The question is at which strain along [010] under uniaxial stress the volume per atom of Nb2PtIrMo4 (Pm) reaches 16.128 Å³, within 0.010 Å³. Calculations with PW91 in SIESTA 5.4.2 answer it. No runs can be made at settings other than -1.6, -0.8, 0, +0.8 and +1.6 %.

At 0 %, the first run gives 16.254 Å³.

The last result was too high. It follows from physics that stretching a crystal usually gives it more volume. The search accordingly proceeds to -1.6 %. The run gives 16.128 Å³. This value is within the tolerance around the target of 16.128 Å³. The search is complete after two runs.